This search goes through 12 crystals that contain nitrogen to find one with a Debye temperature of 338 K, within 20 K. The Debye temperature is calculated for one candidate at a time, using MACE-MPA-0 in MACE 0.3.16.

Here is the volume per atom of each candidate, taken from earlier calculations.

| candidate | structure | volume per atom (Å³) |
|---|---|---|
| Co3Ni3N2 | P321 | 9.45 |
| Fe3PdN | Pm-3m | 11.29 |
| HfTi2CN2 | P-3m1 | 10.52 |
| Zn3WN4 | Pmc2_1 | 12.90 |
| ZrTiMo2N4 | P3m1 | 10.55 |
| ScAl2GaN4 | P3m1 | 11.80 |
| ZrHf5N6 | P4/mmm | 11.75 |
| ZrHf2Sn3N8 | P1 | 15.54 |
| In6P5N | P31m | 24.26 |
| NbMoN2 | Pmma | 10.50 |
| HfNb2VN4 | Pmm2 | 10.51 |
| HfGeN2O | Cc | 17.12 |

The choice is guided by a trend seen in earlier results for crystals that contain nitrogen: the ones with a larger volume per atom mostly have a lower Debye temperature. Our first calculation is for ScAl2GaN4. The result is 624 K. That is too high. The next candidate, HfGeN2O, has a larger volume per atom (17.12 Å³) and gives 259 K. A linear estimate based on the last two results lands at a volume per atom of about 15.97 Å³. The nearest remaining candidate, ZrHf2Sn3N8 (15.54 Å³), gives 237 K. The result for ZrHf2Sn3N8 moved away from the target, against the rule of thumb, so the volume per atom is not all that counts here. We carry on with the search. Since that falls short, we go for a smaller volume per atom. Zn3WN4, with a volume per atom of 12.90 Å³, gives 333 K. The result falls inside the tolerance, so this crystal is the one we were after.